Target density in crystals that contain aluminium: a candidate search

A density of 6.31 g/cm³, with a tolerance of 0.10 g/cm³, is to be found among 11 crystals that contain aluminium. Each candidate is calculated separately with PBE in VASP 6.6.1.

Already known for each candidate is the mean atomic mass, as listed here:

| candidate | mean atomic mass (u) |
|---|---|
| YScAl3GaN6 (C2) | 30.71 |
| NbCrAlC (P6_3mc) | 45.97 |
| ScAl2GaN4 (P3m1) | 28.08 |
| ScTaAlGaSi2 (C2) | 63.13 |
| Y2AlInN4 (P-4m2) | 46.96 |
| Y2ScAl3N6 (C2/m) | 32.31 |
| Al3CoPtRu (P4mm) | 72.67 |
| LaAl3Ni (I4mm) | 55.71 |
| LuAl2GaO6 (Cm) | 39.47 |
| Al8Ge3C3 (Cm) | 33.56 |
| AlGa2BiP4 (Pm) | 62.41 |

Earlier results for crystals that contain aluminium indicate that those with a higher mean atomic mass mostly have a higher density, and the choice was guided by this.

Starting with Al8Ge3C3, a value of 3.40 g/cm³ is found. As the result is below the target, ScTaAlGaSi2 was chosen next for its higher mean atomic mass (63.13 u). This gives 6.31 g/cm³. This crystal is thus the one that was sought, found after two runs.